**A target Young's modulus among crystals of three elements**

The task: find one of 12 crystals of three elements whose Young's modulus is 65 GPa, within 10 GPa. We calculate candidates one by one with optPBE-vdW in VASP 6.6.1.

The table below shows the volume per atom for each candidate, taken from earlier calculations.

<table>
<tr><th>candidate</th><th>structure</th><th>volume per atom (Å³)</th></tr>
<tr><td>InNi2Au</td><td>P4/mmm</td><td>15.1</td></tr>
<tr><td>BaSiO3</td><td>cubic perovskite</td><td>11.2</td></tr>
<tr><td>Sc2TeSe2</td><td>R3m</td><td>26.7</td></tr>
<tr><td>NaAlTe2</td><td>I-42d</td><td>34.5</td></tr>
<tr><td>Mg2TaN3</td><td>C2/m</td><td>10.6</td></tr>
<tr><td>SiTeS</td><td>Ima2</td><td>32.0</td></tr>
<tr><td>CuScO2</td><td>R-3m</td><td>13.2</td></tr>
<tr><td>SrAgO2</td><td>P4/mmm</td><td>15.4</td></tr>
<tr><td>AlAuTe2</td><td>I-42d</td><td>31.3</td></tr>
<tr><td>InAg2Au</td><td>P4/mmm</td><td>19.3</td></tr>
<tr><td>SnPb3O6</td><td>R3</td><td>17.2</td></tr>
<tr><td>ZnBeTe2</td><td>P3m1</td><td>26.4</td></tr>
</table>

For crystals of three elements, earlier results link the two properties: when the volume per atom is larger, the Young's modulus is mostly lower. We choose candidates with this in mind. The first candidate is BaSiO3. Its Young's modulus comes out as 300 GPa. We need a lower value, so we move to a larger volume per atom. AlAuTe2 has 31.3 Å³ and gives 46 GPa. The result lies below the target. The next candidate needs a smaller volume per atom. We take ZnBeTe2 (26.4 Å³) and get 69 GPa. This crystal meets the target. No further calculation is needed.